## Locating the share of S replaced by Se at which MgHgS2 (P3m1) attains a target effective hole mass

Using GPAW 26.7.0 at the PBEsol level, we search for the share of S replaced by Se at which MgHgS2 (P3m1) attains an effective hole mass of 0.162 mₑ, to within 0.009 mₑ. The search is restricted to the discrete settings 0, 16.7, 66.7, 83.3 and 100 %.

A first run is performed at 83.3 % and gives 0.184 mₑ. With the result too high and only one point available, the trend cannot be inferred, so we also calculate at 66.7 %, obtaining 0.196 mₑ. The direction of the last step was incorrect. Reversing to 100 % gives 0.137 mₑ. Neither of the neighbouring settings 83.3 % and 100 % reproduces 0.162 mₑ within the tolerance, although their results lie on either side of it. The closest value, 0.184 mₑ, is that of 83.3 %. A linear estimate between the two places the target at about 91 %.